This search goes through 9 crystals that contain chlorine, one at a time, until one shows an elastic constant C12 of 8.30 GPa within 1.00 GPa. Method: SevenNet-l3i5 in SevenNet 0.13.0. Formation energy of each candidate, from earlier calculations:

| candidate | formation energy (eV/atom) |
|---|---|
| Cu2BrCl (P3m1) | −0.37 |
| NaCl (rock salt) | −1.85 |
| Sr2SbCl (P4/mmm) | −1.60 |
| CsRbTiCl6 (F-43m) | −1.87 |
| HfTiCl6 (Fm-3m) | −1.65 |
| CuCl (wurtzite) | −0.42 |
| Mg2SnPCl3 (P4/mmm) | −1.11 |
| Cs2CdCl4 (I4/mmm) | −1.68 |
| Cs2CdCl2F2 (I4/mmm) | −2.05 |

The choice follows earlier results for crystals that contain chlorine: those with a higher formation energy mostly have a higher elastic constant C12 as well.

The first candidate is HfTiCl6. Its elastic constant C12 comes out as 13.41 GPa. Since the value is too high, NaCl is tried next for its lower formation energy of −1.85 eV/atom. It gives 13.91 GPa. Contrary to the rule of thumb, NaCl moved away from the target, so the formation energy is not all that matters. The search continues. Since the value is too high, Cs2CdCl2F2 is tried next for its lower formation energy of −2.05 eV/atom. It gives 4.97 GPa. The last two results give a linear estimate of about −1.98 eV/atom for the formation energy. Among the remaining crystals CsRbTiCl6 is closest, at −1.87 eV/atom. It gives 7.64 GPa. This is the crystal sought, and the search ends.